The biaxial strain in the (0001) plane at which CdS (wurtzite) attains a given volume per atom

Calculations with PBE in ABINIT serve to find the biaxial strain in the (0001) plane at which the volume per atom of CdS (wurtzite) equals 26.828 Å³ within 0.060 Å³. No settings other than 0, +1, +2 and +3 % were accessible to the calculations.

The search starts at 0 %, which gives 26.067 Å³.
The result is too low, and because stretching a crystal usually gives it more volume, the search moves to +2 %, where the value is 26.652 Å³.
A straight line through the last two runs reaches the target at about +2.6 %. The nearest available setting, +3 %, gives 26.943 Å³.
The search ends without a match. The settings +2 % and +3 % are neighbours whose results bracket the target of 26.828 Å³, though both miss the tolerance. The closest result is that of +3 %, at 26.943 Å³, and a linear estimate puts the target at about +2.6 %.